The task is to determine the biaxial strain in the (0001) plane that brings the strain normal to the plane of TaWMo2Se8 (P3m1) to −0.219 %, allowing a deviation of 0.050 %. Each run is a GFN1-xTB calculation in tblite 0.8.0. Consider only -2, -1, +1 and +2 %, since runs at any other setting are not possible here.

Start with −2 %. The result is 0.523 %.

The current result is too high. It is known that a crystal that is stretched in a plane usually gets thinner across it. The search therefore moves to −1 %, which gives 0.240 %.

The line through the two most recent results meets the target at roughly +0.6 %. Rounded to an available setting, this is +1 %, giving −0.249 %.

The value is accepted. In total, three runs were made.